Runs with PBE+D3(BJ) in VASP were used to locate the strain along [110] under uniaxial stress at which the volume per atom of Ca3Ga2Cl2O5 (I4/mmm) equals 14.257 Å³ to within 0.010 Å³. We can run the calculations at -2, -1, 0, +1 and +2 % and at no other setting.

The first run is at 0 % and gives 14.141 Å³. So far the value is too low. The next setting follows from the fact that stretching a crystal usually gives it more volume, which points to +1 %. Its result is 14.198 Å³. A straight line through the last two runs reaches the target at about +2.0 %. The nearest available setting is +2 %, which gives 14.259 Å³. The value is acceptably close to 14.257 Å³, so no further runs are needed.